To identify which of 11 crystals of three elements has a density of 6.71 g/cm³, within 0.10 g/cm³, candidates are calculated singly with PBE+D3(BJ) in VASP 6.6.1. The mean atomic mass of each candidate is already known and is listed below.

| candidate | structure | mean atomic mass (u) |
|---|---|---|
| Ga2Te2Se | R-3m | 94.7 |
| HgPCl | R3m | 89.0 |
| PtSnSe4 | P-3m1 | 104.9 |
| Be2SbI | P3m1 | 66.7 |
| VPBr | P-6m2 | 53.9 |
| Mo2Se3S | P-6m2 | 76.8 |
| W2SeS3 | Pmn2_1 | 90.5 |
| HfTiSe4 | P-3m1 | 90.4 |
| ZrPtS4 | P2/c | 69.1 |
| Pt2Se3S | P-3m1 | 109.9 |
| CdSnO2 | Pm | 65.8 |

The choice of candidates follows a trend seen in earlier results for crystals of three elements, where a higher mean atomic mass mostly goes with a higher density.

For W2SeS3, the first candidate, the density comes out as 8.32 g/cm³. This is above the target, so the next candidate has a lower mean atomic mass: ZrPtS4, with a mean atomic mass of 69.1 u. It gives 5.73 g/cm³. A straight line through the last two results puts the target at a mean atomic mass of about 77.2 u. Of the remaining candidates, Mo2Se3S comes nearest (76.8 u) and gives 6.68 g/cm³. This matches the target within the tolerance, so this crystal is the one sought.